We sought the share of Ga replaced by Al at which the density of Ga2O3 (C2/m) reaches 4.681 g/cm³ to within 0.100 g/cm³, using MACE-MPA-0 calculations in MACE 0.3.16. Runs are available at 0, 25, 50, 75 and 100 % and at no other settings.

The first calculation, at 0 %, gave 5.695 g/cm³. An extreme setting was used for the first run, and its value exceeded the target. The remaining candidates therefore all lay to one side of it. Moving to 25 % gave 5.234 g/cm³. A linear estimate based on the last two runs places the target near 55 %. We therefore calculated at 50 %, the closest available setting, and obtained 4.623 g/cm³. With this value inside the tolerance, the search was concluded.